The mean nearest-neighbour distance should be 2.7231 Å, within 0.0300 Å. Candidates: 10 crystals that contain copper, calculated in turn with PET-OMAD-S in UPET 0.3.1. Each candidate's mean atomic mass is known in advance, as follows:

| candidate | mean atomic mass (u) |
|---|---|
| GaIn3Cu4O8 (P2/m) | 49.8 |
| KCuO (I4/mmm) | 39.5 |
| Y4Cu3Ir (Im-3m) | 92.3 |
| LuCuSn (P6_3mc) | 119.1 |
| CuBSe2 (P3m1) | 58.1 |
| Al2NiCu (P4/mmm) | 44.1 |
| Ca2CuO3 (Immm) | 31.9 |
| Na2Cu2TeSe (P4mm) | 63.3 |
| Al2CuAgS4 (I-4) | 44.2 |
| GaCuS2 (R-3m) | 49.3 |

For crystals that contain copper, earlier results link mean atomic mass and mean nearest-neighbour distance: where the mean atomic mass is higher, the mean nearest-neighbour distance is mostly larger as well. This sets the order of the search.

First candidate: GaCuS2, mean nearest-neighbour distance 2.1904 Å. To bring the value up, Y4Cu3Ir is chosen for its higher mean atomic mass (92.3 u). Result: 2.9514 Å. Too high, so a crystal with a lower mean atomic mass is next: Na2Cu2TeSe (mean atomic mass 63.3 u). It gives 2.7171 Å. That is within the tolerance around the target of 2.7231 Å, so this crystal is the answer. The search took three runs.